For Bi2Sb2Te5Se (single layer), the strain along a shortest lattice vector under uniaxial stress giving a band gap of 0.52 eV, within 0.01 eV, was sought. The runs used PBEsol in VASP 6.6.1. Runs were available for 0, +0.75, +1.5 and +3 %, and only for these.

The first run, at 0 %, gave 0.66 eV. Next came +0.75 %, which gave 0.63 eV. It was chosen because the first run, made at an extreme setting, had given a value that was too high, leaving settings on one side only. The straight line through the last two points crossed the target at about +3.50 %. At +3 %, the nearest setting, the result was 0.52 eV. At +3 % the value was 0.52 eV, close enough to 0.52 eV to end the search.